At which strain along [001] under uniaxial stress does the minimum direct gap of Mg3BN3 (P4/mmm) reach 2.40 eV, within 0.01 eV? To answer this, calculations with G0W0@HSE06 in VASP are run at several settings. The structures used here were not relaxed with the same method but had been relaxed beforehand with HSE06. For this question we are restricted to runs at 0, +0.5, +1 and +1.5 %.

The search opens with a run at 0 %, and the result is 2.28 eV. With the first setting at the end of the range giving a value that is too low, there is only one direction left in which to look. The search therefore continues with +1 %, which yields 2.40 eV. That is within the tolerance around the target of 2.40 eV, which brings the search to an end.